Selecting from crystals of space group I4_1md by target band gap

Target: a band gap of 2.935 eV, within 0.100 eV, among 9 crystals of space group I4_1md. Each candidate is calculated in turn using vdW-DF2 in SIESTA 5.4.2. Each structure had first been relaxed with PBEsol.

The candidates are listed below with their mean atomic mass, which is already known.

| candidate | mean atomic mass (u) |
|---|---|
| LaAlSi | 64.66 |
| TiSiO4 | 23.32 |
| Sb2TeS2 | 87.05 |
| Ga2TeS2 | 66.23 |
| SnSiO4 | 35.13 |
| LaAlGe | 79.51 |
| SiGeO4 | 27.45 |
| LaAlPb | 124.36 |
| ZrSiO4 | 30.55 |

Earlier results for crystals of space group I4_1md show that those with a higher mean atomic mass mostly have a smaller band gap, which guides the choice.

Candidate one is LaAlPb: 0.000 eV. The result falls short, so a lower mean atomic mass is tried: ZrSiO4, at 30.55 u, gives 2.934 eV. That matches the target of 2.935 eV within the tolerance, so this is the crystal looked for, found after two runs.